Finding a crystal with a chosen density among crystals of space group P-4m2

The search looks among 16 crystals of space group P-4m2 for one with a density of 6.7 g/cm³, to within 0.4 g/cm³. Candidates are calculated one after the other with vdW-DF-C09 in SIESTA. The table below gives the mean atomic mass of every candidate, which is known in advance.

| candidate | mean atomic mass (u) |
|---|---|
| Si2GeSn | 61.88 |
| Ni3Pt3Sn2 | 124.84 |
| Al2AsP | 39.96 |
| HfSiC2 | 57.65 |
| InAlN2 | 42.45 |
| AlBP2 | 24.93 |
| GaInAs2 | 83.60 |
| ZrHfSe4 | 97.60 |
| In2SbN | 91.35 |
| ZrHfS4 | 66.33 |
| Zn2SeS | 60.45 |
| Ni3Pt3P2 | 102.91 |
| CsKZnSe2 | 79.07 |
| Li2Ga2SiGe | 42.34 |
| In2PN | 68.66 |
| In3AgSb2Te2 | 118.88 |

In earlier results for crystals of space group P-4m2, mean atomic mass and density have mostly risen together, a higher mean atomic mass going with a higher density. This helps decide which candidate to try. The first candidate is In2PN, with a density of 5.5 g/cm³. That is too low, so a crystal with a higher mean atomic mass comes next: CsKZnSe2, whose mean atomic mass is 79.07 u. It gives 4.1 g/cm³. Contrary to the rule of thumb, CsKZnSe2 took the value further from the target. The mean atomic mass is evidently not the only factor, and the search goes on. Since the value is too low, the search turns to a higher mean atomic mass, choosing Ni3Pt3P2 (102.91 u). It gives 13.3 g/cm³. On a straight line through the two latest results, the target corresponds to a mean atomic mass near 85.81 u. Next is GaInAs2, the closest of those left at 83.60 u. It gives 5.3 g/cm³. Joining the last two results with a straight line points to a mean atomic mass of roughly 86.98 u. Of those left, In2SbN, at 91.35 u, is nearest. It gives 6.2 g/cm³. By a linear estimate from the last two results, the target lies near a mean atomic mass of 95.66 u. The closest remaining candidate is ZrHfSe4 (97.60 u), which gives 6.9 g/cm³. This is the crystal the search was looking for, found after six runs.